On the dependence of the lattice parameter c of ZnS (P6_3mc) on pressure

The aim is to find, by calculation with r2SCAN+D3(BJ)-ATM in the unnamed code, the pressure for which the lattice parameter c of ZnS (P6_3mc) equals 30.538 Å within 0.030 Å. Calculations are available at 0, 1.5, 3 and 4.5 GPa and at no other settings.

A first calculation is made at 0 GPa and returns 31.024 Å. With the current result too high, the next step follows from the fact that pressure usually shortens the lattice parameters. That step is 1.5 GPa, and its value is 30.842 Å.

A linear estimate from the last two results puts the target near 4.0 GPa. The closest setting that can be used is 4.5 GPa, where the result is 30.519 Å. The target of 30.538 Å is thereby met within the tolerance, after three runs in all.